The question here is at which strain along [001] under uniaxial stress the mean nearest-neighbour distance of Ca (fcc) reaches 3.9313 Å, within 0.0020 Å. I answered it with r2SCAN calculations in the unnamed plane-wave code. Only a fixed set of settings could be run, namely -3, -2, -1 and 0 %.

At -2 %, the first calculation yielded 3.9148 Å. The last result was too low, and because stretching a crystal usually moves its atoms apart, the following run used -1 %. It returned 3.9253 Å.

The last two runs, joined by a straight line, point to about -0.4 %. I therefore calculated at 0 % and obtained 3.9363 Å. This search found no suitable setting. For the neighbouring settings -1 % and 0 %, the results lie on either side of 3.9313 Å, each outside the tolerance. I take 0 %, at 3.9363 Å, as the closest, and linear interpolation suggests about -0.5 %.